Which strain along [010] under uniaxial stress puts the volume per atom of GaIn3Te3Se (Cm) at 26.861 Å³, within 0.010 Å³? Calculations with PET-OMAD-S in UPET 0.3.1 settle it. Runs are only available at -1.5, -0.75, 0, +0.75 and +1.5 %.

A first run at +1.5 % gives 26.922 Å³. Since stretching a crystal usually gives it more volume and the value so far is too high, +0.75 % is the next setting to try. It gives 26.857 Å³. That meets the target of 26.861 Å³ within the tolerance, so no further runs are needed.